### Mn3RhN (Pm-3m): reaching a target volume per atom by varying the pressure

Here I looked for the pressure that gives Mn3RhN (Pm-3m) a volume per atom of 10.21 Å³, allowing a deviation of 0.04 Å³. All runs used PBE+rVV10L in VASP 6.6.1. One thing to be aware of is that the setting cannot be varied freely. Runs are possible at 0, 3, 6 and 12 GPa and at no other values.

Starting at 0 GPa, the value is 10.49 Å³. The current result is too high, and pressure lowers the volume per atom. Putting those two together, the next setting to try was 6 GPa. It gave 10.29 Å³. The direction was right and the step too small, so the next run goes further, to 12 GPa, with the result 10.11 Å³. No setting hits the target. The results for 6 GPa and 12 GPa, which are neighbours in the range, bracket 10.21 Å³, but neither is within the tolerance. The closer of the two is 6 GPa, at 10.29 Å³. A straight line between them reaches 10.21 Å³ at about 8.7 GPa.